Screening crystals that contain tin by effective electron mass

The task is to find which of 13 crystals that contain tin has an effective electron mass of 0.62 mₑ, to within 0.02 mₑ. Calculations with PBE in the unnamed code give the effective electron mass of one candidate at a time.

The following table reports the band gap of each candidate as known from earlier calculations.

```
candidate            band gap (eV)
Si3SnO8 (P2/m)                2.76
GeSn2Te2Se (P3m1)             0.38
BaSr2Sn3O9 (P-3m1)            0.83
SiSn3C4 (Amm2)                0.95
Ti2SnPb3O9 (P4/mmm)           1.80
Zn4SiGeSn2O12 (R3)            1.48
Si14GeSn (P-42m)              0.33
BaSnP2O8 (C2/m)               3.69
Ba3ZrSn2O9 (P-3m1)            2.49
Si2GeSnO8 (C2)                3.34
SrSnO3 (I4/mcm)               1.58
Mg3ZnSn2O8 (Pm)               2.29
Si3SnO8 (Immm)                3.29
```

Among crystals that contain tin, a larger band gap mostly goes with a larger effective electron mass, as earlier results show. The search uses this to pick candidates.

First in line is Si14GeSn, with a calculated effective electron mass of 0.27 mₑ.

The value lies below the target, and Ba3ZrSn2O9, with a larger band gap of 2.49 eV, comes next. The calculation yields 0.32 mₑ.

Too low, so we pick a crystal with a larger band gap. The choice is BaSnP2O8, at 3.69 eV, which gives 0.69 mₑ.

The linear estimate from the two latest results points to a band gap near 3.46 eV. The closest remaining candidate is Si2GeSnO8, at 3.34 eV, which yields 0.63 mₑ.

With this result, the search has found the crystal it looks for.